Calculations with VASP at the PBEsol+D3(BJ) level are employed to determine the pressure at which the lattice parameter a of Li2AuSn (F-43m) equals 6.191 Å within 0.007 Å. It should be kept in mind that the available settings are limited to 0, 1.5, 3, 4.5 and 6 GPa.

A calculation at 0 GPa provides the starting value of 6.332 Å. The result so far was too high, and since pressure usually shortens the lattice parameters, the next run used 3 GPa, which gave 6.258 Å. The last two results, joined by a straight line, point to a setting of about 5.7 GPa. The nearest one, 6 GPa, gives 6.195 Å. This value is within the tolerance of the target, so no further runs were needed, and the search was complete after three runs.